# Finding the pressure that gives CeO2 (fluorite) its wanted band gap

The task: find the pressure that gives CeO2 (fluorite) a band gap of 1.988 eV, within 0.004 eV. We use PBEsol in VASP. The available runs use 0, 2, 4 and 6 GPa, and nothing lies in between.

The first run, at 0 GPa, gives 1.961 eV. The search starts at the end of the available range, but the value there is too low. As a result, every remaining candidate lies on one side, and 2 GPa comes next. It yields 1.989 eV. That is close enough to the target of 1.988 eV, and the search ends here.